To pin down the biaxial strain in the (001) plane at which Li2Se (antifluorite) had a mean nearest-neighbour distance of 2.5780 Å, within 0.0010 Å, a series of PBEsol runs was made in ABINIT 10.8.3. Only a fixed set of settings was available for the simulations: 0, +0.5, +1 and +1.5 %.

A first calculation at 0 % yielded 2.5743 Å. With the current value too low, the search drew on a basic fact: stretching a crystal usually moves its atoms apart. Following it, the next run was made at +1 % and gave 2.5869 Å. A straight line through the last two runs reached the target at about +0.29 %. The nearest available setting was +0.5 %, which gave 2.5806 Å. The target of 2.5780 Å lay between the results for 0 % and +0.5 %, two neighbouring settings, but neither came within the tolerance. The closer of the two was +0.5 %, at 2.5806 Å. A straight line between the two results reached the target at about +0.29 %.